**Selection of crystals of three elements with a given minimum direct gap**

Among 14 crystals of three elements, a crystal with a minimum direct gap within 0.100 eV of 1.047 eV is sought. Each candidate is calculated in turn with PBE, using Quantum ESPRESSO.

For each candidate, the mean nearest-neighbour distance from earlier calculations is given in the table.

```json
[
  {"candidate": "Ga2SiO5 (Pnma)", "mean nearest-neighbour distance (Å)": 1.7212},
  {"candidate": "AgNO3 (R3m)", "mean nearest-neighbour distance (Å)": 1.5489},
  {"candidate": "MnCO3 (R-3c)", "mean nearest-neighbour distance (Å)": 1.4795},
  {"candidate": "Li2WO4 (spinel)", "mean nearest-neighbour distance (Å)": 1.9020},
  {"candidate": "Cd4PbSe5 (Imm2)", "mean nearest-neighbour distance (Å)": 2.7127},
  {"candidate": "PbSb2O6 (P-31m)", "mean nearest-neighbour distance (Å)": 2.0942},
  {"candidate": "NbBiO4 (Cmmm)", "mean nearest-neighbour distance (Å)": 2.0529},
  {"candidate": "TaNbO5 (Pmc2_1)", "mean nearest-neighbour distance (Å)": 1.8646},
  {"candidate": "YAlO3 (P6_3/mmc)", "mean nearest-neighbour distance (Å)": 1.9485},
  {"candidate": "Zr2N2O (P1)", "mean nearest-neighbour distance (Å)": 2.0894},
  {"candidate": "Y3NbO7 (Cmmm)", "mean nearest-neighbour distance (Å)": 2.1033},
  {"candidate": "LiBS2 (R3m)", "mean nearest-neighbour distance (Å)": 1.9723},
  {"candidate": "Sc7GaN8 (R-3m)", "mean nearest-neighbour distance (Å)": 2.2373},
  {"candidate": "SnPb2Se4 (Ama2)", "mean nearest-neighbour distance (Å)": 2.7086}
]
```

Earlier results for crystals of three elements show that those with a larger mean nearest-neighbour distance mostly have a smaller minimum direct gap. This trend guides the choice of candidates. We start with TaNbO5, which gives 2.728 eV. This is too high, so a crystal with a larger mean nearest-neighbour distance is next: Sc7GaN8, with a mean nearest-neighbour distance of 2.2373 Å. It gives 1.117 eV. This crystal meets the target of 1.047 eV within the tolerance, and the search stops.